# Search among crystals that contain niobium by density of states near the Fermi level

Calculations with PBE in FLEUR, done for one candidate at a time, are used to find which of 9 crystals that contain niobium has a density of states near the Fermi level of 1.1 states/eV per atom, within 0.1 states/eV per atom. Structural relaxation preceded the calculations and was done with PBEsol. Known values of mean atomic mass for all candidates:

| candidate | mean atomic mass (u) |
|---|---|
| NbVO4 (Cmmm) | 34.64 |
| Hf2NbN3 (P-3m1) | 81.98 |
| Nb3AlC2N2 (Cm) | 44.72 |
| HfNb3Si4 (Pmmm) | 71.19 |
| TiNb2Re (P2/m) | 104.97 |
| NbWC2 (Imm2) | 75.19 |
| HfNbSi2 (R-3m) | 81.89 |
| NbSiAs (P4/nmm) | 65.30 |
| Nb2W (Fmmm) | 123.22 |

Earlier results for crystals that contain niobium show that those with a higher mean atomic mass mostly also have a higher density of states near the Fermi level. This guides the choice of candidates. The search begins with NbSiAs, which gives 0.2 states/eV per atom. This is too low, so a crystal with a higher mean atomic mass comes next: TiNb2Re, whose mean atomic mass is 104.97 u. It gives 1.0 states/eV per atom. The target of 1.1 states/eV per atom is met within the tolerance by this crystal, and no further candidates are needed.